**Identification of a crystal with a specified minimum optical phonon frequency among crystals of space group P3m1**

The task was to find which of 9 crystals of space group P3m1 has a minimum optical phonon frequency of 77.09 cm⁻¹, within 2.00 cm⁻¹. The minimum optical phonon frequency was calculated for one candidate at a time with PET-OMat-S in UPET.

The bulk modulus of each candidate was already known from earlier calculations and is listed below.

| candidate | bulk modulus (GPa) |
|---|---|
| FeCo8Ni | 136.45 |
| La2MgAu2Sn | 56.39 |
| Al4As3P | 68.66 |
| ZrTiTaN3 | 276.23 |
| Hf3W3CN5 | 292.99 |
| Al2Fe6Si3Sn | 158.94 |
| Cd4Se3S | 46.72 |
| Zn6Se5S | 56.65 |
| HgCdTe2 | 31.42 |

The candidates were ordered using a trend found in earlier results for crystals of space group P3m1: those with a higher bulk modulus mostly had a higher minimum optical phonon frequency. Al4As3P was calculated first. Its minimum optical phonon frequency came out at 60.36 cm⁻¹. The value was below the target. FeCo8Ni followed, with a higher bulk modulus of 136.45 GPa, and yielded 45.52 cm⁻¹. FeCo8Ni did not follow the rule of thumb: its result moved away from the target. The bulk modulus alone was therefore not decisive, and further candidates were calculated. To bring the value up, a higher bulk modulus was needed. ZrTiTaN3, at 276.23 GPa, was calculated and returned 111.34 cm⁻¹. To bring the value down, a lower bulk modulus was needed. Al2Fe6Si3Sn, at 158.94 GPa, was calculated and returned 75.87 cm⁻¹. This crystal satisfied the criterion, and the search was closed.